# Matching a required effective hole mass within crystals that contain yttrium

Which of 12 crystals that contain yttrium has an effective hole mass of 2.6 mₑ, to within 0.1 mₑ? Each candidate is calculated in turn with PBE in ABINIT 10.8.3. Earlier calculations give the following band gap for the candidates:

<table>
<tr><th>candidate</th><th>structure</th><th>band gap (eV)</th></tr>
<tr><td>YScAl2O6</td><td>P-3m1</td><td>3.81</td></tr>
<tr><td>Li2YScS4</td><td>C2/m</td><td>1.71</td></tr>
<tr><td>Y2Al5BN8</td><td>P3m1</td><td>1.54</td></tr>
<tr><td>Y5GaN6</td><td>P3m1</td><td>0.88</td></tr>
<tr><td>YSc2InN4</td><td>P4mm</td><td>0.45</td></tr>
<tr><td>YF3</td><td>Fm-3m</td><td>5.73</td></tr>
<tr><td>YAlInN3</td><td>Cm</td><td>1.28</td></tr>
<tr><td>Y2ScInN4</td><td>R-3m</td><td>0.86</td></tr>
<tr><td>Y2AsPO8</td><td>I-4m2</td><td>4.23</td></tr>
<tr><td>YGaO3</td><td>P6_3/mmc</td><td>2.51</td></tr>
<tr><td>YTaSi2O8</td><td>I-4m2</td><td>3.39</td></tr>
<tr><td>YPO4</td><td>I4_1/amd</td><td>5.91</td></tr>
</table>

For crystals that contain yttrium, previous results suggest that the effective hole mass is mostly larger when the band gap is larger, and the candidates are chosen with this in mind.

The first calculation, for YGaO3, gives an effective hole mass of 1.2 mₑ.

As the result is too low, the search moves to a larger band gap, choosing Y2AsPO8 (4.23 eV). This gives 3.7 mₑ.

A straight line through the last two results puts the target at a band gap of about 3.47 eV. Of the candidates left, YTaSi2O8 comes nearest (3.39 eV), and it gives 2.6 mₑ.

This crystal is therefore the one that was looked for, and no further candidates need checking.